# Which of the crystals that contain manganese has the required maximum atomic spin moment?

Worked exercise: from a list of 11 crystals that contain manganese, identify one with a maximum atomic spin moment of 2.979 μB, give or take 0.080 μB. The calculations use WC in SIESTA 5.4.2 and are done one by one. The crystal structures had been relaxed beforehand with PBE.

Earlier calculations have provided the density of states near the Fermi level for every candidate. These are collected in the following table.

| candidate | structure | DOS within 0.2 eV of the Fermi level (states/eV per atom) |
|---|---|---|
| NbMnP2 | P-3m1 | 0.571 |
| MnNi2Sn | Heusler | 0.625 |
| MnPd | R-3m | 0.717 |
| Mn3Fe2Ni5 | P4/mmm | 0.952 |
| MnNiTeSe | P3m1 | 0.457 |
| MnCo3 | P2/m | 1.161 |
| MnFe3Ni4 | I4/mmm | 0.879 |
| MnCu2SnS4 | I-42m | 0.107 |
| MnSnSe3 | R3 | 0.417 |
| MnRu3 | Pmmm | 1.108 |
| MnZnTeSe | P3m1 | 0.284 |

Previous results for crystals that contain manganese suggest that a higher density of states near the Fermi level generally accompanies a smaller maximum atomic spin moment. The choice of candidate is guided by this.

We begin with Mn3Fe2Ni5, and its maximum atomic spin moment is found to be 3.521 μB.

To bring the value down, we move to MnCo3, whose density of states near the Fermi level of 1.161 states/eV per atom is higher. Its result is 2.948 μB.

So this is the crystal we were seeking, and no further candidates need be examined.